A search among films that contain gallium for a chosen ionisation energy

This search looks among 11 films that contain gallium for an ionisation energy of 5.22 eV within 0.05 eV. Candidates are taken one by one, and each is calculated with r2SCAN in the unnamed plane-wave code.

From earlier calculations we already know the band gap of every candidate, as the following table shows.

```
candidate	crystal structure	film	band gap (eV)
Ga2InB2Sb5(11-20)	R3m	4.1 Å	1.3
Al2Ga3InSb6(010)	Cm	19.7 Å	0.8
Al4GaSb5(11-20)	R3m	8.7 Å	1.0
Al2GaInSbAs3(010)	Cm	4.2 Å	2.0
Ga3As2P(100)	I-4m2	6.0 Å	0.5
AlGa4P5(100)	Imm2	3.9 Å	2.3
GaInO3(0001)	R-3	14.3 Å	2.4
Al5GaN6(10-10)	P31m	14.1 Å	3.5
Ga2BiSb(11-20)	R3m	11.2 Å	0.3
Ga2AsP(11-20)	R3m	11.8 Å	1.3
Zn2GaNO2(100)	Cmc2_1	14.4 Å	1.8
```

For films that contain gallium, earlier results suggest that the ionisation energy is mostly higher where the band gap is larger. We use this as a guide.

The first candidate is Al5GaN6(10-10), and its ionisation energy comes out as 6.01 eV.

This is too high, so we move to a crystal with a smaller band gap: Al2GaInSbAs3(010), with 2.0 eV. It gives 5.54 eV.

We next take Al4GaSb5(11-20), whose band gap of 1.0 eV is closest to the linear estimate of 1.0 eV from the last two results. It gives 5.05 eV.

Because the last result is too low, the next choice is Ga2InB2Sb5(11-20), a crystal with a larger band gap (1.3 eV). It gives 5.22 eV.

This matches the target of 5.22 eV within the tolerance, so this crystal is the one we were looking for, found after four runs.